## Finding the biaxial strain in the (100) plane that gives TiTaGe4 (F222) a chosen mean nearest-neighbour distance

Our goal: tune the biaxial strain in the (100) plane until the mean nearest-neighbour distance of TiTaGe4 (F222) comes to 2.6412 Å, to within 0.0010 Å. Each run is a PBE calculation done in GPAW. The settings we can run are -0.5, 0, +0.5 and +1 %, and those are the only ones available to us.

At 0 %, our first calculation comes out at 2.6490 Å. The value so far is too high. We know that stretching a crystal usually moves its atoms apart, so the next setting should be on the side this points to. That is −0.5 %, and it gives 2.6414 Å. Close enough, so no further runs are needed.